The biaxial strain in the (010) plane at which the density of NbSb2 (C2/m) reaches 8.333 g/cm³, within 0.020 g/cm³, is sought by calculations with PBEsol in VASP. Runs are restricted to -1.6, -0.8, 0, +0.8 and +1.6 %.

The initial calculation is performed at -0.8 % and yields 8.486 g/cm³. Because stretching a crystal usually lowers its density, and the value so far is too high, the search was moved to 0 %. A value of 8.405 g/cm³ was found. The last two runs, joined by a straight line, point to about +0.71 %. The nearest setting that can be used is +0.8 %, where 8.323 g/cm³ is found. This is within the tolerance, and the search ends after three runs.